# Search over biaxial strain in the (001) plane for a target density of BaSrZr2O6 (Amm2)

The task is to find the biaxial strain in the (001) plane at which the density of BaSrZr2O6 (Amm2) reaches 5.72 g/cm³, within 0.01 g/cm³. This is determined by calculations with PBEsol in VASP 6.6.1. Settings other than -1, 0, +1 and +2 % cannot be run.

At 0 %, the calculated value is 5.79 g/cm³.
Given that the present value is too high and that stretching a crystal usually lowers its density, the appropriate next setting is +1 %. It gives 5.72 g/cm³.
This meets the target of 5.72 g/cm³ within the tolerance, and the search stops here.